# Choosing the biaxial strain in the (0001) plane that gives GeC (wurtzite) its target minimum direct gap

The minimum direct gap of GeC (wurtzite) is to be brought to 3.06 eV, within 0.01 eV, by choosing the biaxial strain in the (0001) plane. Each run is a GFN1-xTB calculation in tblite. We may carry out runs at -2.25, -1.5, -0.75 and 0 % and at no intermediate or additional settings.

Run 1 at 0 %: 2.98 eV. Since the first run was already at an end of the range and came out too low, all remaining settings lie on one side. -1.5 % is next and gives 3.10 eV.

A straight line through the last two runs reaches the target at about -1.00 %. The nearest available setting is -0.75 %, which gives 3.06 eV. This falls within the tolerance, which ends the search.